Which of 10 crystals that contain niobium comes to a maximum zone-centre phonon frequency without LO shift of 757 cm⁻¹, within 30 cm⁻¹? Calculations with r2SCAN in the unnamed code, made one candidate at a time, answer this. The following table gives the known mean atomic mass for every candidate.

| candidate | structure | mean atomic mass (u) |
|---|---|---|
| Na3NbSe4 | I-43m | 59.7 |
| Sr2NbGaO6 | Fm-3m | 43.4 |
| NbGa2SbO8 | Cm | 40.2 |
| TaNb2W | Heusler | 137.7 |
| NbWMo2 | P2/m | 117.2 |
| TiNbRuMo | F-43m | 84.4 |
| TaNb2WC4 | P4/mmm | 74.8 |
| NbH2 | fluorite | 31.6 |
| Nb2Si2C3 | I4/mmm | 39.7 |
| NbAlWC | P-6m2 | 78.9 |

The choice was guided by earlier results for crystals that contain niobium, in which a higher mean atomic mass mostly came with a lower maximum zone-centre phonon frequency without LO shift.

I began with TiNbRuMo, which gave 265 cm⁻¹.

To bring the value up, I chose NbH2, whose mean atomic mass is lower at 31.6 u. Its result was 1292 cm⁻¹.

From the last two results, a linear estimate pointed to a mean atomic mass of about 59.1 u. Among the remaining candidates, Na3NbSe4 was closest, with 59.7 u, and its result was 301 cm⁻¹.

A straight line through the last two results put the target at a mean atomic mass of about 46.8 u. Of the remaining candidates, Sr2NbGaO6 came nearest (43.4 u) and gave 851 cm⁻¹.

The search ended without a match. From the results so far and the rule that guided the search, the wanted crystal should have a mean atomic mass between 43.4 u and 59.7 u, yet none of the untried candidates falls in that range. The closest result was that of Sr2NbGaO6, at 851 cm⁻¹.